This page records a search among 14 crystals of space group Cm for a formation energy of -2.075 eV/atom, within 0.100 eV/atom. Each candidate is calculated in turn with SevenNet-0 in SevenNet.

Values of mean nearest-neighbour distance, known for each candidate from previous calculations, are summarised in the following table.

| candidate | mean nearest-neighbour distance (Å) |
|---|---|
| Si3Sn | 2.42 |
| Sc2In4O9 | 2.15 |
| Zn2SeS | 2.40 |
| Ge6TeSe5 | 2.66 |
| AlGaInSb3 | 2.72 |
| Zr3GeO8 | 2.01 |
| Nb2AsP | 2.56 |
| Si5Ge7 | 2.41 |
| TaNb2Al7Co2 | 2.66 |
| Ti3Ta4C7 | 2.18 |
| Mg3In2SiO8 | 1.92 |
| Ba3ZrAl2O8 | 2.07 |
| BaSrIn2O5 | 2.22 |
| Mg5Se2S3 | 2.49 |

Previous calculations on crystals of space group Cm mostly show a higher formation energy for those with a larger mean nearest-neighbour distance. The search was guided accordingly. For AlGaInSb3, the first candidate, a formation energy of -0.146 eV/atom is calculated. The result is above the target. BaSrIn2O5, whose mean nearest-neighbour distance is smaller (2.22 Å), is calculated next, and -2.111 eV/atom is obtained. With this, the sought crystal is found, and no further candidates were calculated.